For FeNiB (Ima2), we look for the biaxial strain in the (001) plane that brings the volume per atom to 8.634 Å³, within 0.020 Å³. Each setting is calculated with PBEsol, using VASP. Only the following settings can be run: 0, +1.2, +2.4 and +3.6 %.

The first run, at +1.2 %, gives 8.741 Å³. Current value: too high. Because stretching a crystal usually gives it more volume, the search moves toward 0 %. Result: 8.630 Å³. The result falls within the tolerance. No further runs are needed.